### Finding the biaxial strain in the (100) plane that gives Ag2CO3 (P2_1/m) a chosen density

For Ag2CO3 (P2_1/m), the goal is a density of 6.34 g/cm³, with a tolerance of 0.02 g/cm³. The setting to vary is the biaxial strain in the (100) plane, and each run is a vdW-DF-C09 calculation in SIESTA 5.4.2. The available runs cover 0, +1.5, +3 and +4.5 % and nothing in between.

Starting from +1.5 %, the calculation gives 6.26 g/cm³. So far the result is too low, and stretching a crystal usually lowers its density. That points the search toward 0 %, where the value becomes 6.35 g/cm³. With the target reached within the tolerance, no further runs are needed. In total the search took two runs. By interpolation between the runs, the setting for exactly 6.34 g/cm³ is roughly +0.17 %.